## Matching a wanted Fermi velocity within a set of crystals of space group P-6m2

Calculations with PBE in SIESTA were made one candidate at a time to find which of 10 crystals of space group P-6m2 had a Fermi velocity of 4.483 ×10⁵ m/s, with a tolerance of 0.100 ×10⁵ m/s.

The table below lists the mean nearest-neighbour distance of the candidates, taken from earlier calculations.

```
candidate  mean nearest-neighbour distance (Å)
HfTaC2                                    2.26
CoCu3                                     2.53
AlSn3                                     3.13
TaMoN2                                    2.22
SrAlSi                                    2.79
TaAlW                                     2.70
ZnCuO2                                    2.02
TiAlW                                     2.64
TaVN2                                     2.14
HfTiGe2                                   2.78
```

For crystals of space group P-6m2, earlier work had found that the Fermi velocity tended to be higher when the mean nearest-neighbour distance was larger. This served as a guide in choosing candidates.

The first candidate was AlSn3, whose Fermi velocity came out at 10.724 ×10⁵ m/s. This was too high, so a crystal with a smaller mean nearest-neighbour distance was taken next: TaMoN2, whose mean nearest-neighbour distance was 2.22 Å. It gave 4.661 ×10⁵ m/s. A straight line through the last two results put the target at a mean nearest-neighbour distance of about 2.19 Å. Of the candidates left, TaVN2 came nearest, at 2.14 Å, and it gave 2.881 ×10⁵ m/s. After three runs, the search was brought to a close with no crystal found. The results gathered up to that point, read according to the guiding rule, placed the mean nearest-neighbour distance of the sought crystal between 2.14 Å and 2.22 Å. No remaining candidate had a value in that interval, and the closest result had been 4.661 ×10⁵ m/s for TaMoN2.